For Ti3Ru7W3 (R3m), the task is to tune the biaxial strain in the (0001) plane until the volume per atom is 15.07 Å³, within 0.03 Å³. Each setting is calculated with PET-OMat-S in UPET. Only the settings -2.4, -1.2, 0, +1.2 and +2.4 % are available for runs.

The first run, at 0 %, gives 15.23 Å³. Our current value was too high. Physics helps here: stretching a crystal usually gives it more volume. That fixes the side of the next setting, -2.4 %, and the run there gave 14.91 Å³. Drawing a straight line through the last two results puts the target at roughly -1.2 %. The next run was therefore at -1.2 %, the nearest available setting, and gives 15.08 Å³. That meets the target of 15.07 Å³ within the tolerance, which ends the search after three runs.